The task is to find, among 8 crystals that contain silver, a crystal whose effective hole mass lies within 0.020 mₑ of 0.222 mₑ. Candidates are calculated one after the other with PBEsol in GPAW. The table below collects the band gap of the candidates, as found in earlier calculations.

| candidate | band gap (eV) |
|---|---|
| KAgBr2 (P-3m1) | 2.1 |
| NaAg3I4 (P-43m) | 1.7 |
| NaGa2AgSe4 (I-4) | 0.9 |
| AlGa3Ag4Se8 (C2) | 0.4 |
| GaAg2BS4 (I-4) | 1.5 |
| Zn4AlGaAg2Se8 (Amm2) | 0.8 |
| AlAgSeS (Cc) | 1.4 |
| K2VAgTe4 (Fddd) | 0.5 |

Earlier results for crystals that contain silver show that those with a larger band gap mostly have a larger effective hole mass. This guides the choice of the next candidate. Starting with NaGa2AgSe4, the calculation gives 0.312 mₑ. With the value too high, a candidate with a smaller band gap follows. Zn4AlGaAg2Se8, whose band gap is 0.8 eV, gives 0.225 mₑ. The search ends here, as this crystal is the one that was looked for.